**Finding the biaxial strain in the (0001) plane that gives VWSe2S2 (P3m1) the wanted in-plane stress**

What we want is the biaxial strain in the (0001) plane at which VWSe2S2 (P3m1) has an in-plane stress of 2.5 GPa, give or take 0.5 GPa. To find it, we run PBE+D3(BJ) calculations in GPAW. Here the choice is fixed in advance: a run is possible at -2, -1, +1 and +2 % and at no other setting.

Our first run is at +2 %, and it returns 4.4 GPa. Here is the reasoning. The value is too high, and more stretching needs more tensile stress. Following that, we pick −1 % and get −2.4 GPa. A straight line through the last two runs hits the target at about +1.2 %. The nearest available setting is +1 %, and there we get 2.3 GPa. Here the result is inside the tolerance, and the search is done after three runs.